The task is to find the strain along [001] under uniaxial stress at which FeCo3 (Cmmm) has a volume per atom of 10.64 Å³, to within 0.01 Å³. Calculations with PBEsol, run in VASP, are used for this. The setting can take only the values 0, +0.75, +1.5 and +2.25 %, and each run uses one of these.

At 0 %, the starting point, the result is 10.58 Å³.

The current value is too low, and stretching a crystal usually gives it more volume. Accordingly, +1.5 % is chosen next. It gives 10.64 Å³. This agrees with the target of 10.64 Å³ to within the tolerance, which ends the search after two runs.